We search 13 crystals of space group P4/nmm that contain bismuth for a crystal whose density is 6.465 g/cm³ to within 0.200 g/cm³. Each candidate is calculated separately with PBEsol, using VASP 6.6.1.

The table gives the known mean atomic mass of every candidate.

```
candidate	mean atomic mass (u)
BaMgBiCl	102
Lu2BiAs	158
RbMgBi	106
CsMgBi	122
LiMgBi	80
Bi	209
La4BiSbO4	95
NaMgBi	85
In2BiF	114
RbMnBi	116
InBiTeO	117
KMgBi	91
CsZnBi	136
```

We can use a trend from earlier results for crystals of space group P4/nmm that contain bismuth: those with a higher mean atomic mass mostly show a higher density. We start with RbMgBi, which gives 5.029 g/cm³. The result lies below the target, so we pick CsMgBi, whose mean atomic mass of 122 u is higher. Its result is 5.422 g/cm³. We next take Lu2BiAs, whose mean atomic mass of 158 u is closest to the linear estimate of 164 u from the last two results. It gives 9.178 g/cm³. A linear estimate from the last two results places the target near a mean atomic mass of 132 u. The nearest remaining candidate is CsZnBi (136 u), which yields 6.524 g/cm³. This matches the target of 6.465 g/cm³ within the tolerance, so this crystal is the one we were looking for, found after four runs.